The question is this. At which pressure does the volume per atom of Cd4HgSe4S (R3m) reach 26.7 Å³, within 0.1 Å³? We answer it with calculations using PBEsol in Quantum ESPRESSO 7.5. The available settings are limited to 0, 2, 4 and 6 GPa. Other settings cannot be computed.

The first run, at 6 GPa, gives 25.3 Å³. Here the result is too low. Since pressure lowers the volume per atom, we can tell where to look rather than guess. The next run uses 4 GPa, and it yields 26.0 Å³. The last two runs define a straight line. It meets the target at about 2.0 GPa, so we take the nearest setting, 2 GPa. The result is 26.7 Å³. We are now within the tolerance, and the search is complete.